We look for a crystal among 11 crystals that contain zinc whose longitudinal speed of sound is 4.57 km/s, within 0.08 km/s. The longitudinal speed of sound is calculated with PBEsol, using GPAW 26.7.0, for one candidate after the other.

For each candidate we already have the volume per atom from previous calculations:

| candidate | structure | volume per atom (Å³) |
|---|---|---|
| ZnGeAs2 | I-42d | 22.436 |
| CsZnBr3 | P6_3/mmc | 30.782 |
| ZnSe | wurtzite | 22.328 |
| Ti3Zn | Cu3Au type | 15.518 |
| Li2ZnSiS4 | I-4 | 19.233 |
| ZnSe | rock salt | 18.273 |
| ZnAg | R-3m | 15.352 |
| Zn2Cd2Se3S | Pm | 24.259 |
| ZnCuAs | half-Heusler | 16.396 |
| ZnCd2Te2Se | P3m1 | 29.823 |
| ZnCd2Te3 | P3m1 | 31.787 |

Earlier results for crystals that contain zinc show that those with a larger volume per atom mostly have a lower longitudinal speed of sound. We use this to guide the choice of the next candidate.

We begin with Zn2Cd2Se3S. Its longitudinal speed of sound comes out as 4.04 km/s.

The value falls short of the target, so we go to a smaller volume per atom. For ZnSe (wurtzite) (volume per atom 22.328 Å³), the result is 4.37 km/s.

That is too low. Moving to a smaller volume per atom, we take ZnSe (rock salt), whose volume per atom is 18.273 Å³. Its result is 4.57 km/s.

This result meets the tolerance, so this crystal is the one we wanted.